Which pressure gives GeSnCS (R3m) a volume per atom of 17.80 Å³, within 0.20 Å³? This is found by calculation, with PET-OMAD-S in UPET. Calculations are limited to 0, 4, 8 and 16 GPa.

A first run is made at 8 GPa. It gives 17.03 Å³. The value so far is too low. Since pressure lowers the volume per atom, the next setting is 4 GPa, on the side this points to. It gives 17.84 Å³. That is within the tolerance, so the search ends here. Interpolated between runs, the value would be exactly 17.80 Å³ at about 4.20 GPa.